To find which of 10 crystals of space group R-3m reaches a Fermi velocity of 2.9 ×10⁵ m/s to within 0.2 ×10⁵ m/s, candidates were calculated in turn using PBE as implemented in VASP.

For each candidate, the mean nearest-neighbour distance had already been calculated. These values are as follows.

| candidate | mean nearest-neighbour distance (Å) |
|---|---|
| Cd2SbI | 3.060 |
| NaIn | 3.378 |
| CoPtSe2 | 2.361 |
| Fe2SO | 2.236 |
| Cd2SbCl | 2.985 |
| LiTiS2 | 2.500 |
| EuCuO2 | 1.949 |
| Cd2SbBr | 3.017 |
| Sc2C | 2.287 |
| TaCrC2 | 2.141 |

The choice was guided by earlier results for crystals of space group R-3m, in which a larger mean nearest-neighbour distance usually accompanied a higher Fermi velocity.

For LiTiS2, the first crystal calculated, the Fermi velocity is 3.2 ×10⁵ m/s. As the value is above the target, CoPtSe2 is chosen next for its smaller mean nearest-neighbour distance of 2.361 Å, and it gives 2.8 ×10⁵ m/s. This crystal is therefore the one that was sought, and the search ended there.